Search for LiGa2Pd (Heusler): at what pressure is the density equal to 7.725 g/cm³, within 0.050 g/cm³? Each run is a PBEsol calculation in SIESTA. Runs are available only at 0, 5, 10 and 15 GPa.

First run: 0 GPa, giving 7.347 g/cm³. Current value: too low. It is known that pressure raises the density. That points to 5 GPa, which gives 7.700 g/cm³. That is close enough to 7.725 g/cm³. Search done after two runs.